For GaInP2 (P-4m2), the biaxial strain in the (001) plane is sought at which a maximum zone-centre phonon frequency without LO shift of 322 cm⁻¹ is obtained, with a tolerance of 2 cm⁻¹. All runs were carried out with PBE in VASP 6.6.1. The set of settings for which runs are possible is limited to -1.5, 0, +1.5 and +3 %.

Starting at +3 %, the calculation yields 308 cm⁻¹.

With the first run placed at the extreme setting and its value too low, all remaining candidates lay on one side. Of these, 0 % was calculated next and yielded 326 cm⁻¹.

A setting between 0 % and +3 % is required, since the target lies between their results. At +1.5 %, 317 cm⁻¹ is obtained.

Neither 0 % nor +1.5 % gives a result within the tolerance of the target, although these neighbouring settings bracket 322 cm⁻¹. The closest result is that of 0 %, 326 cm⁻¹. By linear interpolation, the target would be reached at about +0.7 %.